Setting the minimum direct gap of BiVO4 (I4_1/amd) with the pressure: a worked example

Our task concerns BiVO4 (I4_1/amd). We look for the pressure at which its minimum direct gap is 3.55 eV, within 0.03 eV. The calculations use HSE06 and run in VASP. The crystal structures were relaxed before these calculations. This was done with another method, PBEsol. Keep in mind that only a few settings are available. They are 0, 3, 6, 9 and 12 GPa.

First we try 0 GPa. We obtain 3.67 eV.

The first run sat at one end of the range of settings, and its result came out too high. That leaves settings on one side only. The next run, at 6 GPa, gives 3.39 eV.

Let us use a straight line through the last two results. It suggests about 2.6 GPa. The closest setting we can run is 3 GPa. The result there is 3.53 eV.

This result is within the tolerance. No more runs are needed.